**Locating the biaxial strain in its plane at which Bi2S3 (single layer) attains a target ionisation energy**

Objective: the biaxial strain in its plane at which Bi2S3 (single layer) has an ionisation energy of 6.69 eV, to within 0.01 eV. Method: r2SCAN as implemented in VASP. Calculations are available only at the following settings: -2, -1, 0, +1 and +2 %.

The first run, at 0 %, gives 6.65 eV.
Since the value is too low and its dependence on the setting is unknown, a second point at +2 % is calculated: 6.72 eV.
The linear estimate is +1.1 %. The nearest setting, +1 %, is calculated next and gives 6.69 eV.
The target of 6.69 eV is thus reached within tolerance after three runs.